At what biaxial strain in the (001) plane does W2Mo2Se5S3 (Pm) arrive at a strain normal to the plane of 0.848 %, give or take 0.090 %? The search below answers this with PBE+D3(BJ) calculations in VASP. Because runs can only be performed at -2.4, -1.2, +1.2 and +2.4 %, the question comes down to choosing among these settings.

Starting at +1.2 %, the calculation returns -0.455 %. So far the result is too low. Physics offers a guide here: a crystal that is stretched in a plane usually gets thinner across it. Following that hint, the next run uses -1.2 % and yields 0.441 %.

A straight line through the last two runs reaches the target at about -2.3 %. The nearest available setting is -2.4 %, which gives 0.910 %. With that, the target of 0.848 % is met within the tolerance, and three runs turned out to be enough.